Matching a required electron affinity within films with (001) faces

The search covers 12 films with (001) faces. Target: an electron affinity of 3.59 eV, tolerance 0.08 eV. Each candidate is calculated separately with HSE06@PBE in GPAW. Structural relaxation was done separately, with r2SCAN, prior to these calculations. For each candidate, band gap is already available from earlier calculations:

| candidate | crystal structure | film | band gap (eV) |
|---|---|---|---|
| Si(001) | diamond | 4.1 Å, H-capped | 3.08 |
| RbF(001) | rock salt | 11.5 Å | 6.79 |
| PbTe(001) | rock salt | 9.7 Å | 1.23 |
| ZrO2(001) | P2_1/c | 7.8 Å | 5.77 |
| MgS(001) | rock salt | 7.8 Å | 3.84 |
| BiPO4(001) | Cmcm | 14.4 Å | 5.31 |
| SrSnTe2(001) | – | 13 Å, Sn at the surface | 1.08 |
| MgC2(001) | I4/mmm | 14.1 Å | 3.34 |
| YN(001) | rock salt | 14.6 Å | 1.33 |
| Na3SbS4(001) | I-43m | 17.8 Å | 3.10 |
| Si3Ge2(001) | C2/m | 10.7 Å, H-capped | 1.90 |
| SnS2(001) | Fd-3m | 7.9 Å | 1.93 |

Guide for films with (001) faces: a larger band gap mostly means a smaller electron affinity, according to earlier results. The first candidate is RbF(001), with an electron affinity of 0.66 eV. The result is below the target, so the next candidate has a smaller band gap: PbTe(001), at 1.23 eV. It gives 3.57 eV. The target of 3.59 eV is met by this crystal, and the search stops here.